# NaTaO3 (cubic perovskite): finding the biaxial strain in the (001) plane that gives the wanted band gap

I looked for the biaxial strain in the (001) plane that gives NaTaO3 (cubic perovskite) a band gap of 2.16 eV, allowing 0.01 eV either way. The calculations use LDA in VASP 6.6.1. The available runs cover 0, +1, +2 and +3 % and nothing in between.

The first run, at 0 %, gives 2.21 eV. My first run used a setting at one end of the available range, and the value came out too high. That left only the settings on one side. I ran +2 % next, and it gave 2.10 eV.

A linear estimate gives about +0.9 %. The nearest available setting is +1 %, and there the value is 2.16 eV. This lies close enough to the target of 2.16 eV, and I stopped after three runs.